The question addressed is at which biaxial strain in the (010) plane the density of CoNiPt2Si4 (Pm) reaches 9.62 g/cm³, within 0.01 g/cm³. This is answered by rev-vdW-DF2 calculations in CP2K 2026.2. Calculations can be carried out only at the following settings: -3, -2, -1 and 0 %.

A first run was made at 0 %, giving 9.47 g/cm³.

It is known that stretching a crystal usually lowers its density. As the current value is too low, −2 % is chosen for the next run, and a value of 9.61 g/cm³ is obtained.

This agrees with the target of 9.62 g/cm³ within the tolerance. The search is therefore completed, after two runs.